Finding the strain along [100] under uniaxial stress that gives Nb3AlPtMo3 (Pmm2) the wanted mean nearest-neighbour distance

This search looks for the strain along [100] under uniaxial stress that gives Nb3AlPtMo3 (Pmm2) a mean nearest-neighbour distance of 2.5628 Å, within 0.0008 Å. All runs use PET-MAD-S 1.6 in UPET. The available settings are -3, -2, -1 and 0 %, and no others can be run.

The first result, at 0 %, is 2.5720 Å.

Running -2 % next gives 2.5623 Å. The choice of side comes from the fact that stretching a crystal usually moves its atoms apart, and the value before it was too high.

This is close enough to the target of 2.5628 Å, which ends the search after two runs.